This search covers 12 crystals that contain germanium. The goal is a minimum direct gap of 0.55 eV, within 0.10 eV. Candidates are calculated one at a time with PBE in VASP 6.6.1.

The mean atomic mass is already known for each candidate. The table lists it.

```json
[
  {"candidate": "Mg2TiGeO6", "structure": "Cc", "mean atomic mass (u)": 26.5},
  {"candidate": "Si2Ge3PbN8", "structure": "Pm", "mean atomic mass (u)": 42.4},
  {"candidate": "MgGeO3", "structure": "I4/mcm", "mean atomic mass (u)": 29.0},
  {"candidate": "Cs2GeSnI6", "structure": "P4/m", "mean atomic mass (u)": 121.9},
  {"candidate": "ZrHfGe2O8", "structure": "I-4", "mean atomic mass (u)": 45.2},
  {"candidate": "Ge5SnTe4Se2", "structure": "Cm", "mean atomic mass (u)": 95.9},
  {"candidate": "Si2GePbO8", "structure": "P3", "mean atomic mass (u)": 38.7},
  {"candidate": "Hf5GeN8", "structure": "R-3m", "mean atomic mass (u)": 76.9},
  {"candidate": "Si5GeN8", "structure": "Cc", "mean atomic mass (u)": 23.2},
  {"candidate": "HfGe2SnO8", "structure": "P-4m2", "mean atomic mass (u)": 47.5},
  {"candidate": "ZrGe3Sn2O9", "structure": "P-3m1", "mean atomic mass (u)": 46.0},
  {"candidate": "Ca6SiGeO2", "structure": "Imm2", "mean atomic mass (u)": 37.3}
]
```

The choice is guided by earlier results for crystals that contain germanium. In those, the mean atomic mass and the minimum direct gap mostly move in opposite directions. A higher mean atomic mass therefore points to a smaller minimum direct gap. We start with HfGe2SnO8. The result is 0.81 eV. This is too high. So we pick a crystal with a higher mean atomic mass: Hf5GeN8, with 76.9 u. It gives 0.77 eV. Too high. We move to a higher mean atomic mass and choose Ge5SnTe4Se2 (95.9 u). The result is 0.62 eV. The search ends with Ge5SnTe4Se2. Its value of 0.62 eV meets the target of 0.55 eV. It took three runs.